# Pressure required for a specified volume per atom in SrTiO3 (cubic perovskite)

Objective: find the pressure at which the volume per atom of SrTiO3 (cubic perovskite) reaches 11.69 Å³, within 0.02 Å³. Method: rigid-ion Morse calculations in LAMMPS. Only the settings 0, 1.5, 3, 4.5 and 6 GPa can be run.

Starting at 4.5 GPa, the calculation gives 11.77 Å³. The current value is too high. Since pressure lowers the volume per atom, the next run uses 6 GPa. It gives 11.68 Å³.

The target of 11.69 Å³ is met within tolerance, and the search stops here. For reference, interpolating between runs gives about 5.83 GPa for exactly 11.69 Å³.